# A crystal with a target degree of spin polarisation near the Fermi level from a set of crystals that contain vanadium

We screen 12 crystals that contain vanadium for a degree of spin polarisation near the Fermi level of 42.0 %, within 3.0 %, calculating one candidate after another with PBEsol in ABINIT. Known values of the mean atomic mass for the candidates:

```
candidate   structure  mean atomic mass (u)
Zr2VRu3Si3       Amm2                    69
VBiTe4           C2/m                   128
VPt3           I4/mmm                   159
HfVFe2        Heusler                    85
VBeFe2        Heusler                    43
VSiSnC           P3m1                    52
KNaVF6          F-43m                    25
NbVO4           I-4m2                    35
VInO3             R3c                    43
RbKVF6          F-43m                    32
VPb2BiO6       P4/mmm                    77
MgVPBr           Pmm2                    47
```

Among crystals that contain vanadium, a higher mean atomic mass has mostly gone with a lower degree of spin polarisation near the Fermi level in earlier results. The search uses this as a guide.

We start with VInO3, which gives 96.4 %.

This is too high, so a crystal with a higher mean atomic mass is next: VBiTe4, at 128 u. It gives 42.2 %.

This lies within tolerance, so this crystal is the one sought.